There are 9 films with (010) faces to choose from, and the aim is a minimum direct gap of 0.729 eV, within 0.100 eV. Each candidate's minimum direct gap is computed separately at the r2SCAN+rVV10 level in the unnamed code. Earlier calculations give the mean nearest-neighbour distance of each candidate, as listed in the table below.

| candidate | crystal structure | film | mean nearest-neighbour distance (Å) |
|---|---|---|---|
| LaTaO4(010) | P2/c | 17.0 Å | 1.9861 |
| TaGaO4(010) | P2/c | 11.2 Å | 1.8935 |
| AlGa3PN3(010) | Cm | 8.3 Å | 1.9402 |
| HgP4(010) | P2_1/c | 7.8 Å | 2.2649 |
| Nb2O5(010) | Pmmn | 19.3 Å | 1.8579 |
| CoP2(010) | P2_1/c | 5.5 Å | 2.1605 |
| NbVO5(010) | Cm | 5.5 Å | 1.7345 |
| HfSnO4(010) | Cmmm | 10.4 Å | 2.0153 |
| Na2GaCoO4(010) | C2/m | 5.9 Å | 1.9680 |

Among films with (010) faces, a larger mean nearest-neighbour distance has generally gone together with a smaller minimum direct gap in earlier results. The search makes use of this.

The calculation for AlGa3PN3(010), the first candidate, yields 1.608 eV. This is too high, so a crystal with a larger mean nearest-neighbour distance is taken next: HfSnO4(010), whose mean nearest-neighbour distance is 2.0153 Å. It gives 2.098 eV. That HfSnO4(010) moves the result away from the target indicates that the mean nearest-neighbour distance is only a partial guide. The search is continued. Being too high, the result points towards a larger mean nearest-neighbour distance. The choice falls on CoP2(010) (2.1605 Å), which gives 0.660 eV. The target of 0.729 eV is matched to within the tolerance, and the search among the crystals stops here.